We search 12 films with (010) faces that contain oxygen for one with a minimum direct gap of 1.48 eV to within 0.20 eV, computing each candidate in turn with PBEsol in VASP. Previous calculations provide the following values of mean nearest-neighbour distance for the candidates:

```json
[
  {"candidate": "BaSeO3(010)", "crystal structure": "P2_1/m", "film": "5.6 Å", "mean nearest-neighbour distance (Å)": 1.882},
  {"candidate": "Cs2BrClO6(010)", "crystal structure": "Cm", "film": "12.8 Å", "mean nearest-neighbour distance (Å)": 1.896},
  {"candidate": "Sn2PbO3(010)", "crystal structure": "P2_1/m", "film": "5.9 Å", "mean nearest-neighbour distance (Å)": 2.164},
  {"candidate": "In2O3(010)", "crystal structure": "Pbcn", "film": "5.5 Å", "mean nearest-neighbour distance (Å)": 2.086},
  {"candidate": "TeO2(010)", "crystal structure": "P2_12_12_1", "film": "7.4 Å", "mean nearest-neighbour distance (Å)": 1.891},
  {"candidate": "BaSnO2(010)", "crystal structure": "P2_1/c", "film": "16.4 Å", "mean nearest-neighbour distance (Å)": 2.215},
  {"candidate": "SiO2(010)", "crystal structure": "Cc", "film": "4.4 Å", "mean nearest-neighbour distance (Å)": 1.634},
  {"candidate": "NbNO(010)", "crystal structure": "P2_1/c", "film": "5.0 Å", "mean nearest-neighbour distance (Å)": 1.904},
  {"candidate": "Ca2SnO4(010)", "crystal structure": "Pbam", "film": "14.5 Å", "mean nearest-neighbour distance (Å)": 2.137},
  {"candidate": "KLaC2O6(010)", "crystal structure": "Cm", "film": "5.2 Å", "mean nearest-neighbour distance (Å)": 1.526},
  {"candidate": "ScTaO4(010)", "crystal structure": "P-1", "film": "15.3 Å", "mean nearest-neighbour distance (Å)": 1.972},
  {"candidate": "Ag2O3(010)", "crystal structure": "Fdd2", "film": "9.6 Å", "mean nearest-neighbour distance (Å)": 1.967}
]
```

Guided by earlier results for films with (010) faces that contain oxygen, in which the minimum direct gap is mostly smaller where the mean nearest-neighbour distance is larger, the search proceeds accordingly.

The search begins with Cs2BrClO6(010). Its calculated minimum direct gap is 4.18 eV.

The result exceeds the target. We turn to Sn2PbO3(010), whose mean nearest-neighbour distance is larger at 2.164 Å, and obtain 1.41 eV.

This is the crystal sought, and the search ends after two runs.